## A search among crystals with the wurtzite structure for a given lattice parameter a

The target is a lattice parameter a of 4.160 Å, within 0.060 Å. There are 11 crystals with the wurtzite structure to choose from. Each is calculated in turn with TM in VASP 6.6.1. All candidates have a known mean atomic mass. The table gives these values.

<table>
<tr><th>candidate</th><th>mean atomic mass (u)</th></tr>
<tr><td>AlN</td><td>20.49</td></tr>
<tr><td>HgSe</td><td>139.78</td></tr>
<tr><td>SiC</td><td>20.05</td></tr>
<tr><td>HgS</td><td>116.33</td></tr>
<tr><td>AlSb</td><td>74.37</td></tr>
<tr><td>BP</td><td>20.89</td></tr>
<tr><td>HgTe</td><td>164.09</td></tr>
<tr><td>InAs</td><td>94.87</td></tr>
<tr><td>MgO</td><td>20.15</td></tr>
<tr><td>MgTe</td><td>75.95</td></tr>
<tr><td>ZnS</td><td>48.72</td></tr>
</table>

Among crystals with the wurtzite structure, a higher mean atomic mass mostly goes with a larger lattice parameter a. This follows from earlier results and guides the search. We start with BP, which gives 3.172 Å. The result is below the target. The next choice is HgS, with a higher mean atomic mass of 116.33 u. It gives 4.193 Å. The result is close enough to the target of 4.160 Å. This crystal is the answer, found after two runs.